**ZrP (rock salt) and the pressure needed for a target mean nearest-neighbour distance**

To find where the mean nearest-neighbour distance of ZrP (rock salt) comes to 2.615 Å, within 0.002 Å, we vary the pressure and calculate each setting with r2SCAN in VASP. Only the settings 0, 2.5, 5 and 7.5 GPa are available for calculation.

A first calculation at 0 GPa yields 2.645 Å.

The current value is too high. It is known that pressure usually brings the atoms closer together, so the search shifts to 5 GPa and finds 2.616 Å. That meets the target of 2.615 Å within the tolerance, so no further runs are needed.